# Locating the pressure at which Ba2LaSbO6 (C2/m) attains a given minimum direct gap

The aim was to find the pressure for which Ba2LaSbO6 (C2/m) has a minimum direct gap of 4.32 eV, to a tolerance of 0.03 eV. Calculations were carried out with PBEsol in VASP. Runs are available at 0, 3, 6 and 12 GPa and at no other settings.

The first run was performed at 0 GPa and gave 4.00 eV. An extreme setting was used for the first run, and its value fell short of the target. The remaining candidates therefore all lay to one side of it. Moving to 6 GPa gave 4.31 eV. The result is within the tolerance, and no further runs were needed. In total the search took two runs.